The goal is a density of 8.94 g/cm³ for FeSb2 (I4/mcm), within 0.01 g/cm³. We vary the strain along [001] under uniaxial stress and calculate each setting with PBEsol in the unnamed plane-wave code. Only -1, -0.5, 0, +0.5 and +1 % are available as settings for the runs.

We begin with -0.5 %, which gives 8.91 g/cm³. With the value too low, we turn to -1 %, because stretching a crystal usually lowers its density. This run gives 8.94 g/cm³. That is close enough to the target of 8.94 g/cm³, and the search ends.